## Search for a given formation energy in crystals of space group I4/mmm

One candidate at a time, MACE-MPA-0 runs in MACE look for a crystal among 10 crystals of space group I4/mmm with a formation energy of -2.8148 eV/atom, within 0.1000 eV/atom. From earlier calculations, the candidates have the following mean nearest-neighbour distances:

| candidate | mean nearest-neighbour distance (Å) |
|---|---|
| LaNi2Si2 | 2.519 |
| Y2PdO4 | 2.157 |
| FePd3 | 2.748 |
| Ti4TaC5 | 2.157 |
| Mg12In2CdAg | 3.100 |
| Lu5YAl2N2 | 2.517 |
| SrLi2Nb2O7 | 2.065 |
| AgTeSe2 | 2.849 |
| HfW2CN2 | 2.168 |
| Sr2Cu3I2O4 | 2.338 |

Among crystals of space group I4/mmm, those whose mean nearest-neighbour distance is larger have mostly shown a higher formation energy in earlier results. The search uses this as a guide.

1. First candidate: Lu5YAl2N2, with a formation energy of -0.9854 eV/atom.
2. This is too high. The next candidate should have a smaller mean nearest-neighbour distance. SrLi2Nb2O7, at 2.065 Å, gives -2.7659 eV/atom.

With this result the search has found its crystal, after two runs.